# GaAs (wurtzite): choosing the pressure to reach a given density

This section determines the pressure at which GaAs (wurtzite) has a density of 5.04 g/cm³, to within 0.01 g/cm³, using PBE calculations in GPAW. Only a fixed set of settings could be run, namely 0, 0.5, 1 and 2 GPa.

I began at 0 GPa, which gave 5.01 g/cm³. It is known that pressure raises the density. Because the current value was too low, this pointed to 0.5 GPa as the next setting, and the run there gave 5.05 g/cm³. This falls within the tolerance, and the search was complete. An interpolation between the runs places the exact value of 5.04 g/cm³ at about 0.375 GPa.